This record addresses the following question: which of 9 films that contain magnesium has a work function of 5.581 eV, within 0.090 eV? The work function is calculated for one candidate at a time with PBEsol in the unnamed code.

The table below lists, for each candidate, the mean nearest-neighbour distance obtained in earlier calculations.

<table>
<tr><th>candidate</th><th>crystal structure</th><th>film</th><th>mean nearest-neighbour distance (Å)</th></tr>
<tr><td>LaMg2Zn2(100)</td><td>I4/mmm</td><td>8.6 Å</td><td>2.72</td></tr>
<tr><td>Mg3Zn2O5(100)</td><td>C2/m</td><td>8.6 Å</td><td>1.98</td></tr>
<tr><td>MgZnO2(100)</td><td>Cmmm</td><td>3.9 Å</td><td>1.91</td></tr>
<tr><td>Mg5Ni2O7(110)</td><td>–</td><td>10 Å, Ni at the surface</td><td>2.04</td></tr>
<tr><td>MgMnGe(100)</td><td>P4/nmm</td><td>7.7 Å</td><td>2.52</td></tr>
<tr><td>MgPd2Pt5(100)</td><td>I4/mmm</td><td>5.8 Å</td><td>2.70</td></tr>
<tr><td>Mg2AgHg3(001)</td><td>–</td><td>14 Å, Ag at the surface</td><td>2.85</td></tr>
<tr><td>Mg2TaN3(010)</td><td>C2/m</td><td>4.6 Å</td><td>2.07</td></tr>
<tr><td>MgSi(010)</td><td>P-1</td><td>11.5 Å</td><td>2.57</td></tr>
</table>

In earlier results for films that contain magnesium, the work function was mostly smaller when the mean nearest-neighbour distance was larger. This tendency is used to select among the candidates.

1. The search starts with MgMnGe(100), which gives 4.278 eV.
2. Since the result is below target, Mg3Zn2O5(100) is chosen for its smaller mean nearest-neighbour distance of 1.98 Å. It gives 5.105 eV.
3. This result is too low. A crystal with a smaller mean nearest-neighbour distance is therefore next. This is MgZnO2(100), with a mean nearest-neighbour distance of 1.91 Å. It gives 5.548 eV.

The result is close enough to 5.581 eV, so this is the crystal that was looked for. The search took three runs.